Which pressure gives GaAlN2 (R-3m) a lattice parameter a of 2.9037 Å? We accept results within 0.0020 Å. The calculations use VASP 6.6.1 with PBEsol. The available settings are 0, 3, 6 and 12 GPa. Runs at any other setting are not possible.

Our first calculation is at 3 GPa. It yields 2.9139 Å.

From physics we know that pressure usually shortens the lattice parameters. The current value is too high, so we move to 6 GPa. The result is 2.9030 Å.

The value matches 2.9037 Å within the tolerance, and no further run is needed.

To hit 2.9037 Å exactly, the setting would be about 5.81 GPa, interpolated between the runs.